Which of the 11 crystals of space group P3m1 that contain phosphorus has a density of 1.642 g/cm³, to within 0.100 g/cm³? Calculations with SevenNet-0 in SevenNet 0.13.0 answer this, taking one candidate at a time. Known mean atomic mass of the candidates:

<table>
<tr><th>candidate</th><th>mean atomic mass (u)</th></tr>
<tr><td>K5NaP2</td><td>35.1</td></tr>
<tr><td>Al2GaInP4</td><td>45.3</td></tr>
<tr><td>Ga2AsP</td><td>61.3</td></tr>
<tr><td>CoCuSbP</td><td>68.8</td></tr>
<tr><td>GaIn3P4</td><td>67.3</td></tr>
<tr><td>Al2In4Sb5P</td><td>96.1</td></tr>
<tr><td>CoNiAsP</td><td>55.9</td></tr>
<tr><td>Li3LaSbP</td><td>52.1</td></tr>
<tr><td>In3Sb2P</td><td>103.2</td></tr>
<tr><td>Ga6AsP5</td><td>54.0</td></tr>
<tr><td>GaInAsP</td><td>72.6</td></tr>
</table>

Rule from earlier results, limited to crystals of space group P3m1 that contain phosphorus: a higher mean atomic mass mostly goes with a higher density. This rule guides the choice.

1. The first candidate is Al2In4Sb5P, with a density of 4.918 g/cm³.
2. Since the value lies above the target, Li3LaSbP is chosen for its lower mean atomic mass of 52.1 u. It yields 4.188 g/cm³.
3. The value is above the target, which calls for a lower mean atomic mass. K5NaP2, at 35.1 u, gives 1.704 g/cm³.

With this result the crystal matches the target of 1.642 g/cm³ within the tolerance, and the search stops.